# ZrTiTe4 (P2/m): mean nearest-neighbour distance against biaxial strain in the (100) plane

Target: mean nearest-neighbour distance of ZrTiTe4 (P2/m) equal to 2.7975 Å ± 0.0020 Å, varying the biaxial strain in the (100) plane. Method: r2SCAN+D3(BJ), run in VASP 6.6.1. The set of permitted settings is restricted to -2.4, -1.2, 0, +1.2 and +2.4 %.

Starting at 0 %, the result is 2.8056 Å.

The current result is too high, and stretching a crystal usually moves its atoms apart. The search therefore moves to −1.2 %. Result: 2.7977 Å.

The tolerance is met, and no further runs are needed. The search took two runs.